Search over thickness of a film with (11-20) faces for a target electron affinity of AgBr (wurtzite)

It is to be determined at which thickness of a film with (11-20) faces the electron affinity of AgBr (wurtzite) is 3.657 eV, with a tolerance of 0.050 eV. PBE calculations in VASP 6.6.1 are used for this. The crystal structures had been relaxed with PBEsol before these calculations were made. Only the settings 4.4, 8.7, 13.1 and 17.4 Å are available for the runs.

A first run was made at 8.7 Å, giving 4.330 eV. A second run at 4.4 Å was needed, because the value was too high and one run alone gives no direction. It yielded 3.676 eV. The tolerance is met, so the search is ended here.